Adjusting biaxial strain in the (11-20) plane to set the electronic permittivity of GaP (R-3m)

Objective: find the biaxial strain in the (11-20) plane at which the electronic permittivity of GaP (R-3m) reaches 11.18 within 0.02. Each run is an r2SCAN+D4 calculation in the unnamed plane-wave code. Runs are available only at the following settings: -1, 0, +1 and +2 %.

Run 1, at +1 %: 11.03. The value is too low, and the direction of change is not yet known. A second run at -1 % gives 10.82. From a linear estimate the target lies at about +2.4 %. At +2 %, the nearest available setting, the value is 11.19. The result agrees with the target of 11.18 within the tolerance. The search is complete after three runs.